### Identifying, among crystals of space group P-3m1, a crystal with a given longitudinal speed of sound

To find which of 11 crystals of space group P-3m1 reaches a longitudinal speed of sound of 8.1 km/s to within 0.2 km/s, candidates were calculated in turn using MACE-MPA-0 as implemented in MACE. Each candidate's mean atomic mass, which is known in advance, appears in the following table.

| candidate | mean atomic mass (u) |
|---|---|
| Ti3CN2 | 31 |
| Cd6SeS5 | 76 |
| BaMg2As2 | 67 |
| Hf2CN4 | 61 |
| HfTi2CN2 | 52 |
| Ti5NbN6 | 35 |
| Nb2SiN3 | 43 |
| Ba2SrZr3O9 | 52 |
| HfTaMoC3 | 82 |
| Zr2SiN3 | 42 |
| MgZn2Se3 | 65 |

For crystals of space group P-3m1, earlier calculations indicate that the longitudinal speed of sound is mostly lower where the mean atomic mass is higher. The search made use of this. The search begins with Cd6SeS5, which gives 4.3 km/s. The result lies below the target, and the search moves to a lower mean atomic mass. For Nb2SiN3 (43 u) the calculation yields 8.2 km/s. Its result meets the target of 8.1 km/s within the tolerance, which identifies it as the crystal sought.